The aim was a mean nearest-neighbour distance of 2.5441 Å for MgSi2 (R-3m), within 0.0004 Å, by adjusting the strain along [0001] under uniaxial stress. All runs were CHGNet 0.3.0 calculations in the chgnet package. The calculations can only be run at -0.8, 0, +0.8 and +1.6 %.

I started at 0 %, which gave 2.5452 Å. So far the value had come out too high. As stretching a crystal usually moves its atoms apart, the sensible next step was −0.8 %, and that run gave 2.5439 Å. That falls within the tolerance, so no further runs were needed.